Let us ask at what pressure the density of Sn2AsI (R-3m) equals 6.725 g/cm³, allowing a tolerance of 0.060 g/cm³. The answer comes from calculations with LDA, made in SIESTA. Calculations are available only at the following settings: 0, 1.5, 3 and 6 GPa.

A first calculation at 6 GPa yields 6.892 g/cm³.
It helps here to recall that pressure raises the density. The value obtained so far is too high, so the next run uses 3 GPa, on the side this indicates, and yields 6.583 g/cm³.
Here the search finds no suitable setting. The target of 6.725 g/cm³ falls between the results for 3 GPa and 6 GPa, yet both miss it by more than the tolerance. The best available choice is 3 GPa, with 6.583 g/cm³. Linear interpolation between the two results suggests the target would be met at about 4.4 GPa.